Finding among crystals that contain calcium a crystal with a given band gap

Which of 12 crystals that contain calcium has a band gap of 0.88 eV, within 0.10 eV? The band gap is calculated for one candidate at a time with revPBE+D3(BJ) in CP2K.

Earlier calculations provide the volume per atom for every candidate, as shown in the following table.

```
candidate	volume per atom (Å³)
CaTe (rock salt)	30.483
CaSeO4 (F-43m)	17.567
Ca3PbO (Pm-3m)	22.380
CaBi2 (Cmcm)	29.351
Ca10ZnCdO12 (C2/m)	13.449
Ca5CdO6 (P2/m)	13.733
Ca4BiSbO (I4mm)	25.334
Ba2CaPbO (P4/mmm)	30.195
CaS (rock salt)	22.315
Na2CaOF2 (P4/mmm)	16.971
CaO (rock salt)	13.845
Ca12Bi2Sb3PO3 (Fmm2)	24.521
```

For crystals that contain calcium, earlier results indicate that the band gap is mostly smaller where the volume per atom is larger. The search uses this to decide which candidate to try.

The search begins with CaS, which gives 2.54 eV.

To bring the value down, the next candidate should have a larger volume per atom. The choice is Ba2CaPbO, at 30.195 Å³, which gives 0.00 eV.

From the last two points, a straight line predicts a volume per atom of roughly 27.465 Å³. The nearest remaining crystal is CaBi2, with 29.351 Å³. It yields 0.00 eV.

Because the value is too low, the search turns to Ca4BiSbO, which has a smaller volume per atom (25.334 Å³). The calculation gives 0.84 eV.

That meets the target of 0.88 eV within the tolerance, and the search stops after four runs.